### Finding the biaxial strain in the (0001) plane at which SiSe2 (CdI2 type) reaches a target density

The aim of this search is to find the biaxial strain in the (0001) plane at which the density of SiSe2 (CdI2 type) reaches 4.717 g/cm³, within 0.008 g/cm³. Each setting is checked by a calculation with HSE06+D3 in VASP 6.6.1. The available settings are 0, +0.75, +1.5 and +2.25 %, and runs at any other setting are not possible.

The search begins at 0 %, where the calculation gives 4.770 g/cm³. It is known that stretching a crystal usually lowers its density. With the value so far too high, the workflow continues on the side this indicates and calculates +1.5 %, which yields 4.660 g/cm³. From the last two points, a linear estimate places the target at roughly +0.72 %. The run at +0.75 %, the closest setting on offer, returns 4.714 g/cm³. This meets the target within the allowed tolerance, and the search ends with three runs in total.